# Finding the pressure that gives LiI (rock salt) a chosen Grüneisen parameter

At which pressure does the Grüneisen parameter of LiI (rock salt) reach 1.708, to within 0.020? Calculations with PBEsol in VASP 6.6.1 are used to find out. Calculations can be run only at the following settings: 0, 1.5, 3 and 6 GPa.

Starting at 0 GPa, we obtain 2.026.

With the first setting already at the limit of the range and its result too high, every remaining candidate lies on one side. Next in line is 3 GPa, with a result of 1.708. This is within the tolerance of the target, and the search is complete.